In this part we want to find the thickness of a hydrogen-capped film with (10-10) faces at which the minimum direct gap of SiC (wurtzite) reaches 2.904 eV, within 0.030 eV. To answer this we ran calculations with LDA in Quantum ESPRESSO. Our choice was restricted to the settings we could actually run, which were 5.3, 8, 10.6 and 13.3 Å.

At 10.6 Å, the result is 2.984 eV.

The result is too high. With only one point the direction is unclear, so we checked 5.3 Å as well: 3.475 eV.

This moved away from the target, so the next run is on the other side, at 13.3 Å: 2.903 eV.

That is within the tolerance, so the search stops here.